Using UPET and PET-OMat-S, a series of runs was performed on Cd4SeS3 (Cm) to locate the share of S replaced by Te at which its mean nearest-neighbour distance equals 2.5927 Å within 0.0100 Å. The available settings are limited to 0, 33.3, 66.7 and 100 %.

At 100 %, the initial calculation yields 2.7826 Å. With the first run at the outermost setting and its value too high, only settings on the opposite side are left to consider. The next run, at 33.3 %, gives 2.6298 Å. Moving in the same direction, the search continues at 0 %, as the previous step fell short. The result is 2.5858 Å. This result is close enough to the target, within the stated tolerance, and the search ends at this point.